In this section I look for the biaxial strain in the (001) plane that brings the mean nearest-neighbour distance of Sr2NbRuO6 (I4/m) to 2.121 Å, within 0.001 Å, with calculations done in VASP 6.6.1 at the PBE level. Only the settings -1.5, -1, -0.5 and 0 % were available for the runs.

The first run, at 0 %, gives 2.132 Å. Physics gives a clear hint here: stretching a crystal usually moves its atoms apart. With the value too high, the next setting to try was -0.5 %, and it produced 2.126 Å. From a linear estimate based on the last two runs, the target should be reached at about -0.92 %. Running at the nearest available setting, -1 %, gives 2.121 Å. As this falls within the allowed deviation from 2.121 Å, the search stopped here, having taken three runs in total.

For reference, every run from this search is collected in the following table, in the order they were made.

| strain (%) | mean nearest-neighbour distance (Å) |
|---|---|
| 0 | 2.132 |
| -0.5 | 2.126 |
| -1 | 2.121 |